We search 14 crystals that contain sodium for a minimum direct gap of 2.5 eV, within 0.2 eV, and calculate the minimum direct gap for one candidate at a time with mBJ in VASP. The calculations use crystal structures that we relax beforehand with r2SCAN. The following table gives the mean atomic mass for each candidate, which is known before the search.

| candidate | mean atomic mass (u) |
|---|---|
| NaHf2BiO6 (P4mm) | 68.5 |
| Na5Cl4F (I4/mmm) | 27.6 |
| NaSn2BiO6 (P4mm) | 56.5 |
| NaLaTi2O6 (P4/mmm) | 35.4 |
| KNaH4N2 (Pm) | 11.8 |
| NaLaZr2O6 (I-42m) | 44.0 |
| NaN3 (C2/m) | 16.3 |
| NaCNO (R3m) | 16.3 |
| NaN3 (R-3m) | 16.3 |
| NaLaHf2O6 (I-42m) | 61.5 |
| NaAuTe4 (P2/c) | 121.7 |
| Na2CO3 (C2/m) | 17.7 |
| Na3TaO8 (I-42m) | 31.5 |
| NaLaSn2O6 (Fm-3m) | 49.5 |

Earlier results show a trend for crystals that contain sodium. When their mean atomic mass is higher, their minimum direct gap is mostly smaller, so I let this guide the choice. Our first calculation treats NaN3 (R-3m) and gives a minimum direct gap of 5.7 eV. This is above the target, so we pick a crystal with a higher mean atomic mass next: NaLaHf2O6, with a mean atomic mass of 61.5 u. It gives 4.2 eV. We fit a straight line to the last two results and obtain a mean atomic mass of about 112.7 u for the target. The closest remaining candidate, NaAuTe4 with 121.7 u, gives 1.1 eV. This is below the target, so we pick a crystal with a lower mean atomic mass next: NaHf2BiO6, with a mean atomic mass of 68.5 u. It gives 4.2 eV. The search toward the target of 2.5 eV ends without a match. Based on the results and the rule I follow, the mean atomic mass should lie between 68.5 u and 121.7 u, but none of the candidates I have not yet tried falls there. The closest value belongs to NaAuTe4: 1.1 eV.